# A crystal with a given change in volume per atom among point defects in crystals that contain oxygen

Calculations with PBEsol in VASP are run on 13 point defects in crystals that contain oxygen, one after the other, until one has a change in volume per atom of 6.896 % within 0.400 %. For each candidate, the distance to the site's neighbours from earlier calculations is shown in the table.

| candidate | crystal structure | defect | mean distance to neighbours (Å) |
|---|---|---|---|
| NbGaO4 | P2/c | Ta-doped, cell of 48 atoms | 1.995 |
| BaSrZr2O6 | Imm2 | 16.7% Cl | 2.608 |
| CsCuO | Cmcm | Pb-doped, cell of 36 atoms | 2.257 |
| KNaTaNbO6 | Pmmm | Sn-doped, cell of 40 atoms | 2.046 |
| CuCrO2 | C2/m | Sn-doped, cell of 32 atoms | 2.091 |
| OsO2 | P4_2/mnm | P-doped, cell of 24 atoms | 2.128 |
| Ga2O3 | R-3c | Gd-doped, cell of 40 atoms | 2.252 |
| LaAlO3 | R-3c | Si-doped, cell of 40 atoms | 1.804 |
| Na2Zn2O3 | P4_32_12 | Cl-doped, cell of 28 atoms | 2.370 |
| Ba2LaTaCu2O8 | P4/mmm | Ga-doped, cell of 28 atoms | 1.951 |
| WSnO5 | Pm | V-doped, cell of 28 atoms | 2.018 |
| CoNiO2 | R-3m | Bi-doped, cell of 28 atoms | 2.223 |
| MnO2 | P4_2/mnm | Al-doped, cell of 24 atoms | 1.881 |

Earlier data on point defects in crystals that contain oxygen show a trend. A larger distance to the site's neighbours mostly comes with a larger change in volume per atom. V-doped WSnO5 is calculated first. The change in volume per atom is -1.119 %. The result falls short of the target. We move to Cl-doped Na2Zn2O3, with a larger distance to the site's neighbours of 2.370 Å, and get 6.903 %. That is within the tolerance, so this crystal is the one sought. The search took two runs.